A wanted ionisation energy among films that contain antimony: work so far

This search covers 11 films that contain antimony. The target is an ionisation energy of 4.807 eV, with a tolerance of 0.030 eV, and I calculate the candidates singly with r2SCAN in the unnamed plane-wave code.

Earlier calculations already provide the band gap of each candidate. I list these values here.

| candidate | crystal structure | film | band gap (eV) |
|---|---|---|---|
| Al4Sb3As(11-20) | R3m | 6.4 Å | 0.38 |
| Al2Ga3InSb6(010) | Cm | 13.1 Å | 0.85 |
| BiSb2I2Br(100) | P2_1 | 8.7 Å | 1.31 |
| GaInSb2(100) | Pmn2_1 | 4.5 Å | 1.26 |
| GaSb(11-20) | wurtzite | 12.8 Å | 0.93 |
| GaInSbAs(11-20) | R3m | 4.4 Å | 1.63 |
| Li9Bi2Sb(001) | Immm | 14.0 Å | 1.16 |
| Li2TaSbO6(11-20) | R-3 | 5.2 Å | 3.34 |
| Al2Ga3SbP4(11-20) | R3m | 7.9 Å | 1.23 |
| CaMg2Sb2(10-11) | P-3m1 | 10.6 Å | 1.28 |
| CdSb(001) | Pbca | 8.7 Å | 0.98 |

Earlier results for films that contain antimony show that those with a larger band gap mostly have a higher ionisation energy, and I used this to guide my choice.

The first candidate is CaMg2Sb2(10-11), with an ionisation energy of 5.137 eV. The value is above the target. I therefore chose GaSb(11-20), with its smaller band gap of 0.93 eV, and got 4.808 eV. This crystal meets the target of 4.807 eV, and I stopped the search here.